The aim is to find the share of P replaced by As giving Cs2SiP2 (Ibam) a volume per atom of 35.0 Å³, accurate to 0.1 Å³. Each run is a MACE-MPA-0 calculation in MACE 0.3.16. The set of possible runs is fixed: 0, 25, 50, 75 and 100 %.

The search begins with a run at 50 %, giving 34.4 Å³. Too low, then, and with one run there is no telling which direction helps. A run at 25 % follows and yields 33.6 Å³. On a straight line through the two most recent points, the target would be met at about 69 %. The closest available setting, 75 %, gives 35.0 Å³. This meets the target of 35.0 Å³ within the tolerance, so no further runs are needed.